Find the biaxial strain in the (001) plane for which the density of TaVN2 (Amm2) is 11.15 g/cm³, to within 0.02 g/cm³. The density comes from r2SCAN calculations in VASP. The available settings are -0.8, 0, +0.8 and +1.6 %. There are no runs at any other setting.

At 0 %, the result is 11.03 g/cm³. Current value: too low. The physics says that stretching a crystal usually lowers its density, so the next setting is -0.8 %, and it yields 11.16 g/cm³.

Inside the tolerance. The search finishes after two runs. Exactly 11.15 g/cm³ lies at about -0.738 %, interpolated between runs.